The task is to find the pressure that puts the volume per atom of Si7Ge4C3 (Imm2) at 14.760 Å³, with a tolerance of 0.050 Å³. We calculate with LDA, using CP2K 2026.2. The available settings are 0, 2.5, 5 and 10 GPa. There are no runs at any other setting.

Starting point: 0 GPa, which gives 15.342 Å³. Current value: too high. The physics says that pressure lowers the volume per atom, so the next setting is 2.5 GPa, and it yields 15.048 Å³.

On a straight line through the last two results, the target sits at about 4.9 GPa. At 5 GPa, the nearest setting, we get 14.779 Å³. This lies within the tolerance of the target, and the search is done.